Search among crystals of space group Fm-3m for a chosen longitudinal speed of sound

Among 9 crystals of space group Fm-3m, which has a longitudinal speed of sound of 5.5 km/s, within 0.1 km/s? To find out, we calculated the longitudinal speed of sound of one candidate at a time with PBE in the unnamed plane-wave code.

The following table gives the known mean atomic mass of each candidate.

```
candidate  mean atomic mass (u)
Cs2TiCl6                  58.49
MnFePd6                   93.66
Fe8CN                     47.28
KLaZr2O6                  45.64
MnFePt6                  160.16
MnFeNi6                   57.87
KYHf2O6                   58.10
ZrNiF6                    32.99
TaAlPb2O6                 71.83
```

In earlier results for crystals of space group Fm-3m, the mean atomic mass and the longitudinal speed of sound mostly move in opposite directions, so that a higher mean atomic mass goes with a lower longitudinal speed of sound. We use this to pick candidates. Starting with KLaZr2O6, we obtain a longitudinal speed of sound of 7.2 km/s. Since the result is too high, we moved to a higher mean atomic mass and calculated TaAlPb2O6 (71.83 u), obtaining 5.5 km/s. This crystal is the one we were looking for, and the search ends here.